Search among crystals that contain iodine for a given formation energy

Among 12 crystals that contain iodine, one with a formation energy of -1.32 eV/atom, within 0.06 eV/atom, was sought by calculating candidates in sequence with the unnamed plane-wave code and r2SCAN.

The table below lists the mean nearest-neighbour distance of each candidate, taken from earlier calculations.

| candidate | mean nearest-neighbour distance (Å) |
|---|---|
| GeP2H5CI3 (Amm2) | 1.784 |
| PbP2H5CI3 (Amm2) | 1.893 |
| CsVI3 (P6_3/mmc) | 3.116 |
| CsIBr2 (R-3m) | 2.988 |
| Ag10P2S8ICl3 (Cm) | 2.359 |
| Cs2TiI5Br (I4mm) | 3.000 |
| SnP2H5CI3 (Amm2) | 1.847 |
| Na2HgSI (P4/mmm) | 2.867 |
| K4I3Cl (Pm-3m) | 3.472 |
| CuAg3I4 (P-43m) | 2.706 |
| CuI (zinc blende) | 2.608 |
| Cs2LiSbI6 (Fm-3m) | 3.243 |

In earlier results for crystals that contain iodine, those with a larger mean nearest-neighbour distance mostly had a lower formation energy. I relied on this when choosing the next candidate.

I began with PbP2H5CI3, which gave -0.07 eV/atom. The value was too high. CsIBr2 has a larger mean nearest-neighbour distance (2.988 Å) and gave -1.28 eV/atom. With this result inside the tolerance, this crystal is the one sought, found after two runs.